**A search among crystals of space group R3m that contain phosphorus for a chosen density**

The question was which of 17 crystals of space group R3m that contain phosphorus had a density of 4.942 g/cm³, within 0.200 g/cm³. The density was calculated with PBE+D3(BJ) in GPAW, one candidate at a time. Before the search, the mean atomic mass of every candidate was available. These values are listed in the table that follows.

| candidate | mean atomic mass (u) |
|---|---|
| Al2SbP | 52 |
| CaMgPBr | 44 |
| Al2PN | 25 |
| MgMnPCl | 36 |
| SiPbP2 | 74 |
| LiInPCl | 47 |
| Mg2PBr | 40 |
| Mg2PCl | 29 |
| Zn2PBr | 60 |
| Mg2PI | 52 |
| AlBPN | 21 |
| CaMgPI | 56 |
| CdHgPCl | 95 |
| AlAuPI | 95 |
| TaPC2 | 59 |
| AlAgPCl | 50 |
| MgCuPI | 61 |

For crystals of space group R3m that contain phosphorus, earlier work had found that the density tended to be higher when the mean atomic mass was higher. This served as a guide in choosing candidates.

The search began with Zn2PBr, which gave 4.313 g/cm³. Since the result was too low, the search moved to SiPbP2, a crystal with a higher mean atomic mass of 74 u. Its value was 4.849 g/cm³. This crystal was therefore the one sought, and the search ended after two runs.